# The share of Mo replaced by V at which Mo (bcc) reaches a target lattice parameter a

Which share of Mo replaced by V gives Mo (bcc) a lattice parameter a of 3.041 Å, within 0.007 Å? We address this with MS-PBEl calculations in VASP. Calculations are available only at 0, 25, 50, 75 and 100 %.

We start at 100 %. This gives 2.991 Å. A value that is too low results from the first, extreme setting. Only the settings on one side stay in play. 50 % follows and gives 3.061 Å. The last two runs define a straight line. This line meets the target at about 64 %. We use 75 %, the nearest available setting, and obtain 3.026 Å. The target of 3.041 Å lies between the results for 50 % and 75 %. These are neighbouring settings. Neither result lies within the tolerance. The closest is 75 %, with 3.026 Å. Linear interpolation reaches the target at about 64 %.